This section seeks the biaxial strain in the (0001) plane that brings the band gap of MgZnSn2O6 (R3) to 2.12 eV, within 0.02 eV. The calculations are done with PBE in SIESTA. The crystal structures had been relaxed beforehand with PBEsol. Within this work, runs are possible at -1.5, -0.75, 0, +0.75 and +1.5 % and at no other settings.

First, 0 % is tried, giving 2.05 eV. This is too low, and a single run does not show which way to go, so a second run is made at +1.5 %. It gives 1.88 eV. The last two runs, joined by a straight line, place the target at about -0.62 %. At -0.75 %, the nearest setting to that, the result is 2.12 eV. This is within the tolerance, so the search ends here.